On the choice of pressure that gives HfAl2PbO6 (P4/mmm) a desired lattice parameter a

This section follows a search for the pressure that gives HfAl2PbO6 (P4/mmm) a lattice parameter a of 3.6581 Å, within 0.0020 Å, the lattice parameter a being calculated with PBEsol in Quantum ESPRESSO. The calculations, however, can be carried out only at the settings 0, 2, 4 and 6 GPa, and the answer must therefore be sought among these values.

At 6 GPa, the starting point, the result is 3.6544 Å. It is known that pressure usually shortens the lattice parameters. With the current value too low, this fixes the side on which the search must continue, and the run with 2 GPa returned 3.6749 Å. Since the target falls between the values found at 2 GPa and 6 GPa, we try 4 GPa, which lies between them, and obtain 3.6644 Å. No available setting gives a result within the tolerance. The target 3.6581 Å falls between the results for the neighbouring settings 4 GPa and 6 GPa, yet both remain too far from it. Of these, 6 GPa comes closest, at 3.6544 Å. Interpolating linearly between them, the target would be reached near 5.3 GPa.

The table below summarises the full sequence of runs just described, from the first to the last.

| pressure (GPa) | a (Å) |
|---|---|
| 6 | 3.6544 |
| 2 | 3.6749 |
| 4 | 3.6644 |